### Search among crystals of space group Cm for a set band gap

This memo tracks a search over 9 crystals of space group Cm. Target band gap: 2.3 eV, within 0.1 eV. Runs use GLLB-SC in GPAW, one crystal at a time. Before these calculations, the structures were relaxed with PBE.

Known mean atomic mass for all candidates:

| candidate | mean atomic mass (u) |
|---|---|
| Al2AsP | 40 |
| ScAlGa2O6 | 31 |
| Na2Bi2TeS3 | 86 |
| Zn6Se5S | 68 |
| Ge6Sn3Te3Se2S4 | 81 |
| Ga6As5P | 69 |
| Si3Ge2 | 46 |
| GaInAsP | 73 |
| Ga7InAs7P | 72 |

Guide for the choice: among crystals of space group Cm, a higher mean atomic mass has mostly come with a smaller band gap in earlier results. First candidate: Ge6Sn3Te3Se2S4. Its band gap is 0.8 eV. Below target. Next candidate: Zn6Se5S, whose mean atomic mass is lower at 68 u. Result: 2.3 eV. The target was 2.3 eV. This crystal meets it, so the search stops.